### Adjusting the biaxial strain in the (11-20) plane to set the strain normal to the plane of NaNO3 (R-3c)

Using PET-OMAD-S in UPET, we seek the biaxial strain in the (11-20) plane for which the strain normal to the plane of NaNO3 (R-3c) comes to -0.85 %, allowing a tolerance of 0.10 %. Only the settings -1.5, -0.75, +0.75 and +1.5 % were available for the calculations, and any answer must be drawn from them.

The search opens with a run at -0.75 %, which gives 0.49 %.

The value so far was too high. Because a crystal that is stretched in a plane usually gets thinner across it, the next run used +0.75 %, which gave -0.47 %.

Following a linear estimate of about +1.34 % from the last two runs, we take the closest available setting, +1.5 %, which gives -0.90 %.

With -0.90 % at +1.5 %, the target of -0.85 % is met, and the search ends after three runs.

All of these runs are collected in the following table in the order in which they were carried out.

| strain (%) | normal strain (%) |
|---|---|
| -0.75 | 0.49 |
| 0.75 | -0.47 |
| 1.5 | -0.90 |